# Matching a set minimum direct gap among crystals of three elements

Among 14 crystals of three elements, the search looks for a minimum direct gap of 1.40 eV, within 0.08 eV. Each candidate is calculated in turn with PBEsol+SOC in GPAW 26.7.0. Structural relaxation used a different method, PBEsol.

The candidates and their known mean atomic masses:

```
candidate             mean atomic mass (u)
Mg2SeS (P3m1)                           40
AlBN2 (P3m1)                            16
Si3SnC4 (P-43m)                         31
InBN2 (P3m1)                            38
Al2InSb3 (P3m1)                         89
Al3As2P (Imm2)                          44
Al4As3P (P-43m)                         45
Al5GaAs6 (Pmm2)                         55
Al2InSb3 (Imm2)                         89
VCu3S4 (P-43m)                          46
ZrHfS4 (I-4m2)                          66
GaAlP2 (P-4m2)                          40
TiGeO4 (I-4m2)                          31
YNiSb (half-Heusler)                    90
```

Among crystals of three elements, a higher mean atomic mass has mostly gone with a smaller minimum direct gap in earlier results, and the choice follows this. The search starts with AlBN2, which gives 5.02 eV. Above the target. A higher mean atomic mass is tried with Al2InSb3 (P3m1) (89 u), which gives 0.39 eV. On a straight line through the last two points, the target lies near a mean atomic mass of 73 u. ZrHfS4 (66 u) is nearest and yields 0.55 eV. That is too low, so a crystal with a lower mean atomic mass is next: VCu3S4, at 46 u. It gives 1.40 eV. The match to 1.40 eV identifies this crystal as the one sought. Four runs were made in all.